Question: at what pressure does the mean nearest-neighbour distance of Ga3InSe3S (P3m1) reach 2.495 Å, within 0.003 Å? I answered this with rev-vdW-DF2 calculations in VASP 6.6.1. Only 0, 1.5, 3, 4.5 and 6 GPa can be run, and nothing in between.

First run, at 1.5 GPa: 2.478 Å. The value so far is too low. Since pressure usually brings the atoms closer together, the next setting to try is 0 GPa, which gives 2.494 Å. That is within the tolerance of the target, so the search stops here after two runs.